**On the biaxial strain in the (0001) plane required for a given density of Hf2Ti3C2N3 (R3m)**

Calculations with PET-OMat-S, performed in UPET, are used to determine the biaxial strain in the (0001) plane at which Hf2Ti3C2N3 (R3m) attains a density of 8.460 g/cm³, to within 0.030 g/cm³. The set of settings at which calculations were possible is limited to -2.4, -1.2, 0, +1.2 and +2.4 %.

At −2.4 %, the initial run yields 9.023 g/cm³. The search has so far produced a value that is too high. As stretching a crystal usually lowers its density, the next run is made at −1.2 %, which returns 8.875 g/cm³. A straight line through the last two results reaches the target at about +2.2 %. The nearest available setting is +2.4 %, which gives 8.448 g/cm³. This lies within the tolerance around the target of 8.460 g/cm³, and the search ends after three runs.

The following table gathers the runs described in this section, listed in the order in which they were performed.

```
strain (%)  density (g/cm³)
−2.4                  9.023
−1.2                  8.875
2.4                   8.448
```